### Finding one of the point defects in crystals that contain arsenic with the wanted change in volume per atom

Using r2SCAN in the unnamed code, we searched among 15 point defects in crystals that contain arsenic for one whose change in volume per atom is -1.50 %, allowing a deviation of 0.20 %, and calculated the candidates one by one. For each of the candidates, the distance to the site's neighbours is available from previous calculations, as shown below.

| candidate | crystal structure | defect | mean distance to neighbours (Å) |
|---|---|---|---|
| ZrHfSbAs | P6_3mc | Nb-doped, cell of 32 atoms | 2.786 |
| AlGa7As8 | Pm | Te-doped, cell of 32 atoms | 2.696 |
| AlGa2SbAs2 | P3m1 | Sn-doped, cell of 24 atoms | 2.730 |
| SrNiAgAs2 | I-4m2 | 25% P, +2% biaxial strain in the (001) plane | 2.383 |
| Ga7Sb6As | R3m | 5.56% Se | 2.624 |
| MgGeAs2 | I-42d | Ni-doped, cell of 32 atoms | 2.285 |
| GaIn2As3 | Imm2 | Si-doped, cell of 30 atoms | 2.497 |
| OsAs2 | Pnnm | C-doped, cell of 24 atoms | 2.333 |
| Ga2SbAs | R3m | Se-doped, cell of 32 atoms | 2.587 |
| Ga3In4AsP6 | Cm | C-doped, cell of 28 atoms | 2.137 |
| SrPd2As2 | P4/mmm | Pt-doped, cell of 30 atoms | 2.551 |
| InAs | rock salt | Hg-doped, cell of 32 atoms | 2.886 |
| Ga3As2P | I-4m2 | Ge-doped, cell of 30 atoms | 2.409 |
| Ga3In2As5 | R3m | 6.67% Si | 2.489 |
| Ca2Be4As3P | Cm | Te-doped, cell of 50 atoms | 2.556 |

Within point defects in crystals that contain arsenic, earlier results show the distance to the site's neighbours and the change in volume per atom rising together for the most part, with a larger distance to the site's neighbours mostly meaning a larger change in volume per atom, and this informed the order of the search.

Our starting point was Te-doped AlGa7As8, for which the calculation gave 2.38 %. That was higher than wanted, so the search continued with Ni-doped MgGeAs2, which has a smaller distance to the site's neighbours at 2.285 Å. Its result was -1.37 %. The search therefore stopped with this crystal as the one being looked for.